At which share of Ru replaced by Ag does the lattice parameter a of Ru (hcp) reach 2.7326 Å, within 0.0007 Å? Calculations with GFN1-xTB in tblite 0.8.0 answer this. Runs can only be done at 0, 2.78, 4.17 and 6.25 %.

The search starts at 4.17 %. The result is 2.7410 Å. This is above the target, and one run cannot tell which way to move. A second run at 2.78 % gives 2.7375 Å. A straight line through the last two runs reaches the target at about 0.8 %. The nearest available setting is 0 %, which gives 2.7324 Å. That lies within the tolerance around the target of 2.7326 Å. The search stops here.